Effective hole mass across crystals of space group F-43m: search for a target value

Sought here is a crystal among 8 crystals of space group F-43m with an effective hole mass of 0.46 mₑ, within 0.04 mₑ. Values come from LDA in SIESTA, one candidate at a time.

Known values of the band gap, from earlier calculations, for each candidate:

| candidate | band gap (eV) |
|---|---|
| Ag8SO3 | 0.4 |
| Ag8S3O | 1.3 |
| SrTiGaIr | 0.4 |
| TiZnGaIr | 0.4 |
| BaCaScTaO6 | 3.0 |
| MgTiGaIr | 1.0 |
| KBaZrNbO6 | 2.2 |
| Mg4HfSiO8 | 4.4 |

Earlier results for crystals of space group F-43m show that those with a larger band gap mostly have a larger effective hole mass. This guides the choice. Starting with MgTiGaIr gives 0.70 mₑ. Since the result exceeds the target, Ag8SO3 follows, with a smaller band gap of 0.4 eV, and yields 0.43 mₑ. The search ends here, after two runs: this crystal meets the target, 0.46 mₑ.